The question here is which strain along [1-100] under uniaxial stress brings the minimum direct gap of AlP (wurtzite) to 2.90 eV within 0.02 eV, and we address it with G0W0@PBE in VASP. The crystal structures used here had been relaxed beforehand with a different method, PBE. Because the runs could be performed only at 0, +1, +2 and +3 %, the search for the wanted value is restricted to these settings.

At +2 %, the initial run gives 3.04 eV. This is too high, and a single run does not show which way to go, so a second run is made at +1 %. It gives 3.15 eV. A linear estimate from the last two runs points to about +3.3 %, so we run at +3 %, the closest available setting, and obtain 2.91 eV. After three runs, the setting +3 % gives 2.91 eV, which meets the target of 2.90 eV.